### Step by step: reaching a chosen mean nearest-neighbour distance in LiGa2Ir (Heusler) by changing the pressure

At which pressure does the mean nearest-neighbour distance of LiGa2Ir (Heusler) reach 2.5226 Å, within 0.0030 Å? We answer this with calculations using LDA in ABINIT. Runs are available at 0, 3, 6, 9 and 12 GPa and at no other settings.

A first calculation at 0 GPa yields 2.5790 Å. The result is too high, and pressure usually brings the atoms closer together. Following that, we choose 3 GPa for the next run and obtain 2.5628 Å.

Since the last step helped but fell short, the next run is at 6 GPa, further along. It gives 2.5479 Å. Drawing a straight line through the last two results, we expect the target near 11.1 GPa. We run at 12 GPa, the closest setting we can use, and get 2.5214 Å. This is within the tolerance of the target, so the search ends here after four runs.

For reference, here are all the runs from this section, in the order they were carried out.

```
pressure (GPa)  mean nearest-neighbour distance (Å)
0                                            2.5790
3                                            2.5628
6                                            2.5479
12                                           2.5214
```